The hunt for a set band gap among sheets that contain gallium

Among 13 sheets that contain gallium, the aim is one with a band gap of 0.742 eV, give or take 0.070 eV. The band gap is calculated with PBE in VASP 6.6.1 for one candidate after another. Earlier calculations already give the mean nearest-neighbour distance of each candidate, as the table shows.

| candidate | mean nearest-neighbour distance (Å) |
|---|---|
| Ga3SbTe6 | 2.687 |
| Ga6TeSe2S3 | 2.450 |
| Ga4TeS3 | 2.407 |
| NaGaO2 | 1.920 |
| GaSnBiTe4 | 3.016 |
| Ga2NCl | 2.004 |
| GaGeBiTe4 | 2.913 |
| GaSnSbSe4 | 2.795 |
| GaGeTe | 2.546 |
| ScGa2SbTe4Se2 | 2.756 |
| AlGaIn4Te6 | 2.716 |
| AlGa4InSe6 | 2.488 |
| Ga2SbPSe6 | 2.451 |

Among sheets that contain gallium, a larger mean nearest-neighbour distance has mostly gone together with a smaller band gap in earlier results, and that pattern guides the search.

A calculation for Ga2NCl opens the search and yields 2.146 eV. Above the target, then. Next in line is Ga3SbTe6, chosen for its larger mean nearest-neighbour distance of 2.687 Å, and it gives 0.286 eV. By a linear estimate from the last two results, the target lies near a mean nearest-neighbour distance of 2.520 Å. The closest remaining candidate is GaGeTe, at 2.546 Å, which yields 0.735 eV. That matches the target of 0.742 eV, so this crystal is the one sought.